# Tuning the lattice parameter c of PbO2 (rutile) by share of Pb replaced by Si

This experiment determines, with PET-OMAD-S in UPET, the share of Pb replaced by Si at which PbO2 (rutile) has a lattice parameter c within 0.03 Å of 2.97 Å. Only the settings 0, 25, 50, 75 and 100 % are available for the calculations.

An initial run at 75 % returns 2.88 Å. The result lies below the target. A single run cannot indicate the direction of change, so a second is made at 25 %, returning 3.23 Å. With the target lying between the results at 25 % and 75 %, a run at 50 % follows, returning 3.05 Å. The search ends without a match. Settings 50 % and 75 % are adjacent, and their results bracket the target of 2.97 Å, yet both fall outside the tolerance. The closest is 50 %, giving 3.05 Å. Linear interpolation between them places the target at about 62 %.

The table below records every run in the sequence in which it was made.

| share replaced (%) | c (Å) |
|---|---|
| 75 | 2.88 |
| 25 | 3.23 |
| 50 | 3.05 |